# Screening cadmium-doped crystals for a target change in volume per atom

We search 8 cadmium-doped crystals for one with a change in volume per atom of 1.7 %. A deviation of up to 0.1 % is accepted. Each candidate is calculated in turn with BEEF-vdW in VASP. The table below gives the distance to the site's neighbours for each candidate. These values come from earlier calculations.

| candidate | crystal structure | defect | mean distance to neighbours (Å) |
|---|---|---|---|
| SiO2 | P3_221 | Cd-doped, cell of 54 atoms | 2.1056 |
| Ti | hcp | Cd-doped, cell of 36 atoms | 2.9389 |
| Al2Pt | antifluorite | Cd-doped, cell of 24 atoms | 2.7133 |
| AlNi | CsCl type | Cd-doped, cell of 32 atoms | 2.6707 |
| AlNi7 | Fm-3m | Cd-doped, cell of 32 atoms | 2.6033 |
| CoSi2 | fluorite | Cd-doped, cell of 48 atoms | 2.6370 |
| Fe | fcc | Cd-doped, cell of 27 atoms | 2.6354 |
| TiAlCu2 | Heusler | Cd-doped, cell of 32 atoms | 2.7075 |

Earlier results for cadmium-doped crystals help here. In them, distance to the site's neighbours and change in volume per atom mostly move in opposite directions. The choice of candidate follows from this.

The first crystal tried is Cd-doped CoSi2. The result is 3.0 %. The value lies above the target. So the next candidate should have a larger distance to the site's neighbours. We take Cd-doped Al2Pt, whose distance to the site's neighbours is 2.7133 Å. The result is 1.9 %. The value is too high. We therefore choose a crystal with a larger distance to the site's neighbours. That crystal is Cd-doped Ti, with 2.9389 Å. It gives 0.6 %. The search ends here without a match. The results so far, together with the rule that guided the search, place the wanted distance to the site's neighbours between 2.7133 Å and 2.9389 Å. None of the untried candidates has a distance to the site's neighbours in that range. The closest result was that of Cd-doped Al2Pt, at 1.9 %.